**Mean nearest-neighbour distance of SrTiNbSnO6 (F-43m) as a function of pressure**

Calculations with PBE in VASP 6.6.1 are used to find the pressure at which SrTiNbSnO6 (F-43m) attains a mean nearest-neighbour distance of 2.153 Å, to within 0.002 Å. Runs can be carried out at 0, 2.5, 5 and 7.5 GPa, and at no other setting.

At 0 GPa, the initial run gives 2.163 Å.

The value obtained so far is too high. Since pressure usually brings the atoms closer together, the next run uses 2.5 GPa, which gives 2.152 Å.

The result therefore matches the target of 2.153 Å within the tolerance, and no further runs are needed.

The runs, interpolated, indicate that 2.153 Å is met exactly at about 2.27 GPa.